Target: a minimum direct gap of 1.50 eV, within 0.02 eV. Candidates: 14 crystals that contain tungsten. Method: optB86b-vdW in VASP, one calculation at a time. The atomic positions and cells were relaxed with PBE+D3(BJ) before this step.

Candidates and their known mean atomic mass:

| candidate | mean atomic mass (u) |
|---|---|
| WMo2Se3S3 (Cm) | 79 |
| WMoSe4 (Pmma) | 99 |
| WMoSeS3 (Pm) | 76 |
| W3MoS8 (P-6m2) | 75 |
| W2SeS3 (Cm) | 90 |
| W4Se5S3 (P3m1) | 102 |
| W2SeS3 (Pmm2) | 90 |
| W2MoSe2S4 (Cm) | 83 |
| WMoS4 (Cm) | 68 |
| W2TeSe3 (P2_1/m) | 122 |
| W2Se3S (Cm) | 106 |
| WMo3Se8 (Pmm2) | 92 |
| WS2 (P6_3/mmc) | 83 |
| W2SeS3 (P3m1) | 90 |

Earlier data on crystals that contain tungsten help here. Those with a higher mean atomic mass tend to have a smaller minimum direct gap. So the mean atomic mass points to the next candidate.

The search begins with W2SeS3 (P3m1), whose minimum direct gap is 1.45 eV.

Since the result is too low, the next candidate has a lower mean atomic mass. This is W2MoSe2S4, with 83 u. Its result: 1.47 eV.

Draw a straight line through the last two results. The target falls at a mean atomic mass of roughly 72 u. Next: W3MoS8, with 75 u. It gives 1.51 eV.

This crystal matches the target 1.50 eV. The search stops after three runs.